Finding the shear strain between [100] and [001] that gives ZrGeSb (P4/nmm) a chosen mean nearest-neighbour distance

Using CP2K with PBE, we search for the shear strain between [100] and [001] at which the mean nearest-neighbour distance of ZrGeSb (P4/nmm) equals 2.857 Å to within 0.001 Å. Keep in mind that runs are possible at 0, +1.5, +3 and +4.5 % and at no other settings.

Our starting point is +1.5 %. There the result is 2.867 Å. The value is above the target. With only one run we cannot yet tell the direction, so we try +4.5 % next, which gives 2.848 Å. By a linear estimate through the last two runs, the target lies near +3.1 %. The run at +3 %, the nearest available setting, gives 2.857 Å. The result is within the tolerance of the target value, so no further runs are needed. In total the search took three runs.